We want to find the strain along [110] under uniaxial stress at which Sr3SnO (Pm-3m) has a mean nearest-neighbour distance of 2.7380 Å, allowing a tolerance of 0.0020 Å. The calculations use PBE+D3(BJ) in CP2K 2026.2. The available settings for this search are -3, -2, -1 and 0 %, so the answer has to be taken from these alone.

The initial setting is 0 %, and it gives 2.7748 Å. Because stretching a crystal usually moves its atoms apart, a result that is too high tells us which side of the range to try next. We therefore choose −2 % and obtain 2.7495 Å. Based on a linear estimate through the last two runs, the target should lie at about −2.9 %. At −3 %, the nearest available setting, the result is 2.7370 Å. The result is close enough to the target of 2.7380 Å, and the search stops after three runs.